## Locating a prescribed ionisation energy within films that contain indium

The aim is to find, among 15 films that contain indium, one with an ionisation energy of 4.504 eV, within 0.050 eV. Candidates are calculated one after the other with PBE in GPAW 26.7.0. Previous calculations provide the following mean nearest-neighbour distance for the candidates.

| candidate | crystal structure | film | mean nearest-neighbour distance (Å) |
|---|---|---|---|
| AlIn5N6(10-10) | P31m | 10.5 Å | 2.040 |
| Ga4InAs5(100) | Imm2 | 8.3 Å | 2.498 |
| LiInSe2(010) | Pna2_1 | 12.8 Å | 2.555 |
| In3AsP2(100) | I-4m2 | 4.3 Å | 2.532 |
| Al2InAs3(11-20) | P3m1 | 4.2 Å | 2.460 |
| AlGaInAs3(010) | Imm2 | 8.3 Å | 2.508 |
| In2S3(10-11) | R-3c | 8.2 Å | 2.567 |
| In2CdSe4(101) | I-42m | 10.6 Å | 2.568 |
| In2SbP(11-20) | P3m1 | 8.9 Å | 2.624 |
| Al2InSb3(11-20) | P3m1 | 6.7 Å | 2.711 |
| In3SbAsP(010) | Cm | 4.4 Å | 2.593 |
| AlInBiSb(11-20) | R3m | 9.2 Å | 2.751 |
| In2AsP(100) | Pmn2_1 | 4.3 Å | 2.546 |
| GaIn2Sb2As(11-20) | P3m1 | 6.7 Å | 2.672 |
| AlInP2(11-20) | R3m | 4.1 Å | 2.367 |

Previous results on films that contain indium indicate that the ionisation energy is mostly lower when the mean nearest-neighbour distance is larger. This trend directs the search. The search starts with GaIn2Sb2As(11-20), which gives 4.742 eV. Too high. A crystal with a larger mean nearest-neighbour distance is chosen, AlInBiSb(11-20) (2.751 Å), and gives 4.500 eV. With this result inside the tolerance, the crystal is identified and the search is complete after two runs.